### Searching among crystals of space group Pmm2 for a crystal with a chosen volume per atom

This search looks among 13 crystals of space group Pmm2 for a volume per atom of 21.53 Å³ within 0.90 Å³. Each candidate is calculated in turn with PBE in VASP. Below, each candidate is listed with its known mean atomic mass.

| candidate | mean atomic mass (u) |
|---|---|
| Mg3CrAu10Hg2 | 156.0 |
| Cu2AuPdSn4 | 113.2 |
| YInSeO | 74.7 |
| ZrHfAlAsTe2 | 104.5 |
| Ba2ScNbO6 | 50.9 |
| Ta3NbN4 | 86.5 |
| LiHf2AlO6 | 48.7 |
| Zr3TiO8 | 37.5 |
| AlGaIn2Sb4 | 101.7 |
| Ga2B2AsN3 | 34.8 |
| AlInSbN | 69.4 |
| Cs2Pb2I3F3 | 111.8 |
| BaTiH2S2 | 41.9 |

In earlier results for crystals of space group Pmm2, mean atomic mass and volume per atom mostly rise together: a higher mean atomic mass goes with a larger volume per atom. This guides the choice.

The first candidate is LiHf2AlO6, with a volume per atom of 12.93 Å³. Too low. Next is Ta3NbN4, whose mean atomic mass of 86.5 u is higher, with a result of 10.94 Å³. This moved away from the target. Clearly mean atomic mass is not the only factor, as Ta3NbN4 shows, and the search continues. Since the result is too low, Cu2AuPdSn4 is chosen next for its higher mean atomic mass of 113.2 u, and it gives 20.91 Å³. With this result the crystal that was looked for has been found.